This page records a search among 13 bismuth-doped crystals for a change in volume per atom of 0.576 % (tolerance 0.100 %). Each candidate was calculated individually with LDA as implemented in CP2K 2026.2. The distance to the site's neighbours of each candidate is known from earlier calculations and is listed in the table below.

```
candidate    crystal structure                                                                defect  mean distance to neighbours (Å)
Si3Ge3Sn2                 P3m1                                            Bi-doped, cell of 32 atoms                             2.65
Sn2SbCl                   R-3m                                            Bi-doped, cell of 28 atoms                             3.06
MgO2                      Pa-3                                            Bi-doped, cell of 48 atoms                             2.33
Mo2TeSe2S                 P3m1  Bi-doped, +1.6% biaxial strain in the (0001) plane, cell of 24 atoms                             2.85
TiSnSe4                   P2/m                                            Bi-doped, cell of 24 atoms                             2.84
GeSb2Te4                  R-3m                                            Bi-doped, cell of 28 atoms                             3.12
Si2Ge2SnC                 P3m1                                            Bi-doped, cell of 24 atoms                             2.63
Sb4Te3Se3                   P1                                            Bi-doped, cell of 30 atoms                             3.07
Zn2TeSe                    R3m                                            Bi-doped, cell of 28 atoms                             2.61
Si7Ge                     P3m1                                            Bi-doped, cell of 32 atoms                             2.59
Si4Ge7Sn                  P3m1                                            Bi-doped, cell of 36 atoms                             2.73
Sn2TeS                    R-3m                                            Bi-doped, cell of 28 atoms                             3.02
TiMo3Te5Se3               P3m1                                            Bi-doped, cell of 36 atoms                             2.85
```

Among bismuth-doped crystals, a larger distance to the site's neighbours has in earlier results mostly gone together with a smaller change in volume per atom, and the search makes use of this. A first calculation on Bi-doped Si2Ge2SnC yields 2.889 %. To lower the result, a candidate with a larger distance to the site's neighbours is needed. Bi-doped Sb4Te3Se3, at 3.07 Å, gives -0.635 %. As the result falls short of the target, the search moves to a smaller distance to the site's neighbours. The next candidate, Bi-doped TiSnSe4 (2.84 Å), yields 1.354 %. The next candidate is Bi-doped Sn2TeS, selected for its larger distance to the site's neighbours of 3.02 Å, since the previous value was too high. Its result is 0.523 %. This is the crystal that was looked for, and the search concludes after four runs.